The question was at which strain along [0001] under uniaxial stress the mean nearest-neighbour distance of MoP (WC type) reaches 2.4333 Å, to within 0.0007 Å. I've tried to answer it with PBEsol calculations in the unnamed code. I should mention that I'm limited to -0.8, 0, +0.8 and +1.6 %, and runs at any other setting aren't possible.

The first run, at 0 %, gave 2.4381 Å. Because stretching a crystal usually moves its atoms apart, a value that is too high tells you which side of the range to search. I therefore went to −0.8 % and got 2.4336 Å. That falls within the tolerance, so no further runs were needed.